The question was which of 12 crystals that contain silicon had a mean nearest-neighbour distance of 2.53 Å, within 0.04 Å. We calculated the mean nearest-neighbour distance one candidate at a time, with PBEsol in VASP 6.6.1. What we knew going in was the mean atomic mass of each candidate, shown below.

| candidate | mean atomic mass (u) |
|---|---|
| ZrSi2GeN4O2 (P1) | 30.8 |
| SiGeSn2O8 (Cmmm) | 38.8 |
| Si2GeO6 (C2) | 25.0 |
| WMoSi2Ge2 (P4/mmm) | 80.2 |
| CoPt3Si4 (Cm) | 94.6 |
| NiRu3Si4 (Pm) | 59.3 |
| HfTa3Si4 (Pmmn) | 104.2 |
| WSiGe (Cmcm) | 94.9 |
| Pd7PtSi4 (Pmm2) | 87.7 |
| BeAg2SiS4 (P1) | 47.6 |
| In2Ag2Au3Si3 (Pm) | 112.1 |
| FeSiPb (Ima2) | 97.0 |

For crystals that contain silicon, earlier results suggested that when the mean atomic mass was higher, the mean nearest-neighbour distance was mostly larger too. That steered the choice.

We picked In2Ag2Au3Si3 to start with, and it came out at 2.61 Å. To bring the value down, the next pick had a lower mean atomic mass. It was HfTa3Si4, whose mean atomic mass was 104.2 u, and the result was 2.60 Å. From the last two results, a straight line gave about 48.9 u as the mean atomic mass to aim for. Among the remaining crystals BeAg2SiS4 was closest, at 47.6 u, and it gave 2.19 Å. Joining the last two results with a straight line, we put the target at a mean atomic mass of roughly 94.5 u. We took CoPt3Si4, the closest one left at 94.6 u, and got 2.34 Å. To bring the value up, the next pick had a higher mean atomic mass. It was FeSiPb, whose mean atomic mass was 97.0 u, and the result was 2.55 Å. So this crystal was the one, and the search ended.